What we set out to find was the biaxial strain in the (0001) plane that brought the density of LiGaSeS (P3m1) to 3.86 g/cm³ within 0.01 g/cm³, using LDA calculations in the unnamed plane-wave code. Only the settings -2, -1, 0, +1 and +2 % are admissible for the calculations.

At 0 %, the starting point, the calculation gave 3.92 g/cm³. Since stretching a crystal usually lowers its density, and our value was too high, we went to +2 % next. It came out at 3.81 g/cm³. We drew a straight line through the last two points, which hit the target near +1.1 %. We ran at +1 %, the closest setting we had, and got 3.86 g/cm³. That landed within the tolerance, which ended the search.

To keep track, we put all of those runs into one table, in the order we ran them.

| strain (%) | density (g/cm³) |
|---|---|
| 0 | 3.92 |
| 2 | 3.81 |
| 1 | 3.86 |